Calculations with r2SCAN+D3(BJ) in GPAW were used to find the pressure that brings the Fermi velocity of PbS (CsCl type) to 5.2 ×10⁵ m/s within 0.1 ×10⁵ m/s. Calculations are available only at 0, 1.5, 3 and 6 GPa.

At 0 GPa, the first calculation yields 4.2 ×10⁵ m/s. An end setting was used first and its value is too low. Only one side is left to search, and 3 GPa comes next, with 4.7 ×10⁵ m/s. The last two results, connected by a straight line, meet the target at about 6.0 GPa. At 6 GPa, the closest available setting, the result is 5.1 ×10⁵ m/s. The deviation from the target of 5.2 ×10⁵ m/s is within the tolerance, and the search ends after three runs.